Calculations with rev-vdW-DF2 in CP2K 2026.2 are used to find a pressure for YAl5N6 (P-3m1). At that setting, the lattice parameter a should equal 2.949 Å within 0.003 Å. Calculations are available only at the following settings: 0, 4, 8 and 12 GPa.

The first run, at 0 GPa, gives 2.985 Å. The current value is too high. We recall that pressure usually shortens the lattice parameters. This points to 8 GPa as the next setting, and the calculation gives 2.950 Å. This lies within the tolerance of the target, so the search ends.